# CaF2 (fluorite): reaching a target birefringence by varying the biaxial strain in the (001) plane

For CaF2 (fluorite), the biaxial strain in the (001) plane is changed until the birefringence comes to -0.011, within 0.001. Method: PBE. Program: VASP 6.6.1. Runs are available only at -1, 0, +1 and +2 %.

At +1 %, the first run gives -0.007. The value is above the target. With one run the direction is not known, so the second run is at −1 %. Result: 0.003. A linear estimate from the last two runs puts the target at about +1.8 %. The next run is at +2 %, the nearest setting. Result: -0.010. This is within the tolerance. The search ends.

The runs above are collected in the following table, oldest first.

| strain (%) | birefringence, extraordinary less ordinary index |
|---|---|
| 1 | −0.007 |
| −1 | 0.003 |
| 2 | −0.010 |